**Locating a target maximum zone-centre phonon frequency without LO shift among crystals of space group P-43m**

Which of 14 crystals of space group P-43m has a maximum zone-centre phonon frequency without LO shift of 702 cm⁻¹, within 20 cm⁻¹? The maximum zone-centre phonon frequency without LO shift is calculated with SevenNet-l3i5 in SevenNet for one candidate at a time.

Previous calculations provide the volume per atom for all candidates.

| candidate | volume per atom (Å³) |
|---|---|
| Ti3SiC4 | 12.646 |
| TiAl3N4 | 11.194 |
| Al3InP4 | 22.149 |
| Ge7Sn | 25.036 |
| ZrHf3O8 | 11.184 |
| AlIn3Bi4 | 38.880 |
| Na3CaYSe4 | 31.465 |
| CaZn3O4 | 13.601 |
| Si3C5 | 9.374 |
| Cu4BrN | 18.005 |
| Zn3CdO4 | 13.460 |
| Cu4NCl | 16.384 |
| Zr3HfS8 | 20.990 |
| Al4P3N | 17.707 |

For crystals of space group P-43m, previous results indicate that the maximum zone-centre phonon frequency without LO shift is mostly lower where the volume per atom is larger. The search uses this to select candidates.

The calculation for the first candidate, TiAl3N4, yields 582 cm⁻¹.

Too low a result calls for a smaller volume per atom. The choice falls on Si3C5, whose volume per atom is 9.374 Å³, and it gives 853 cm⁻¹.

The last two results, joined by a straight line, point to a volume per atom of about 10.388 Å³. The next candidate is ZrHf3O8, whose volume per atom of 11.184 Å³ comes closest, and it gives 703 cm⁻¹.

With this result the search is complete after three runs, and this crystal is the one sought.